Target: an electron affinity of 3.130 eV for GeS (single layer), within 0.006 eV. Setting: biaxial strain in its plane. Method: HSE06@PBE in GPAW 26.7.0. Before these calculations, all structures had been relaxed with PBE. Calculations are available only at -2, -1, 0, +1 and +2 %.

The search begins at 0 %, with a result of 3.099 eV. Too low so far. With one run, the way is unclear. We test +2 %, which gives 3.037 eV. A straight line through the last two points meets the target near -1.0 %. We take -1 %, the nearest setting, which gives 3.130 eV. This value is close enough to 3.130 eV. The search is complete after three runs.

The table below lists all runs in the order in which they were made.

```
strain (%)  electron affinity (eV)
0                            3.099
2                            3.037
-1                           3.130
```